This section identifies which of 8 crystals of space group Pm that contain silicon has a maximum atomic spin moment of 1.5 μB, within 0.1 μB. The maximum atomic spin moment is calculated for one candidate at a time with r2SCAN in VASP. The table below lists the volume per atom of each candidate, taken from earlier calculations.

| candidate | volume per atom (Å³) |
|---|---|
| Co3NiSiGe | 10.951 |
| Co3NiSi2 | 10.492 |
| Co6Ni2Si3Ge | 10.726 |
| Mn2Cu4SiGeS8 | 18.701 |
| V2NiPt5Si8 | 14.524 |
| CoPt2RuSi4 | 13.803 |
| Zr3VRuMoSi3 | 16.447 |
| Co6Ni2SiGe3 | 11.181 |

In earlier work on crystals of space group Pm that contain silicon, crystals with a larger volume per atom were mostly found to have a larger maximum atomic spin moment. The search uses this tendency to select candidates. The initial calculation, for CoPt2RuSi4, yields 0.3 μB. As the result falls short of the target, the next candidate has a larger volume per atom. This is Zr3VRuMoSi3, at 16.447 Å³, which gives 1.8 μB. This is too high, so a crystal with a smaller volume per atom is taken next: V2NiPt5Si8, whose volume per atom is 14.524 Å³. It gives 1.5 μB. This crystal is therefore the one sought, and the search ends.